For In5Ag7 (Imm2), the strain along [100] under uniaxial stress is varied until the density reaches 9.59 g/cm³ within 0.01 g/cm³, with each run calculated by PBEsol in VASP. The choice is limited to 0, +0.8, +1.6 and +2.4 %, because runs were possible only at these settings.

The first run, at 0 %, gives 9.65 g/cm³. Up to this point the value was too high. It is known that stretching a crystal usually lowers its density, so the search moved to +0.8 % and obtained 9.62 g/cm³. A linear estimate based on the last two runs points to about +1.60 %. We therefore run at +1.6 %, the closest available setting, and obtain 9.59 g/cm³. The result lies close enough to 9.59 g/cm³ to count as a match, and the search stopped here.